**Finding the biaxial strain in the (001) plane that gives SrCl2 (fluorite) a chosen volume per atom**

We seek the biaxial strain in the (001) plane at which SrCl2 (fluorite) has a volume per atom of 27.5 Å³, to within 0.1 Å³. The answer comes from LDA calculations run in SIESTA 5.4.2. No settings other than 0, +1, +2 and +3 % can be run.

The search begins at +2 %, which yields 27.2 Å³. So far the value is too low. The relevant fact is that stretching a crystal usually gives it more volume. Accordingly, +3 % is tried next. Its result is 27.5 Å³. This meets the target of 27.5 Å³ within the tolerance. Two runs were needed in total.